### Adjusting biaxial strain in the (110) plane to reach a target band gap in ZrGeO4 (I-4m2)

We want the biaxial strain in the (110) plane at which ZrGeO4 (I-4m2) has a band gap of 4.61 eV, with a tolerance of 0.03 eV. Each run is an HSEsol calculation in the unnamed plane-wave code. All structures had first been relaxed with LDA. The properties were then calculated with another method. Only the following settings can be used in a run: 0, +1.5, +3 and +4.5 %.

Run 1 is at +1.5 % and gives 4.84 eV.
The value is above the target. With only one run we cannot tell which way to move, so we try 0 %. The result is 4.94 eV.
A linear estimate from the last two runs puts the target near +4.9 %. We use the closest available setting, +4.5 %. It gives 4.36 eV.
The linear estimate from the last two runs is about +2.6 %. At +3 %, the nearest available setting, the result is 4.63 eV.
The run at +3 % gives 4.63 eV and meets the target. In total, four runs were made.